At which strain along [010] under uniaxial stress does the volume per atom of Si7Ge3Sn4 (Imm2) come to 25.15 Å³, within 0.01 Å³? I settle this with PET-OMat-S calculations in UPET. My calculations are restricted to the settings 0, +0.5, +1 and +1.5 %, so I cannot evaluate any value in between.

The first run, at +1.5 %, gives 25.35 Å³. The result so far is too high. Since stretching a crystal usually gives it more volume, I move to +0.5 %, which gives 25.22 Å³. A straight line through the last two runs reaches the target at about -0.04 %. The nearest available setting is 0 %, which gives 25.15 Å³. With this the target is met, and I close the search after three runs.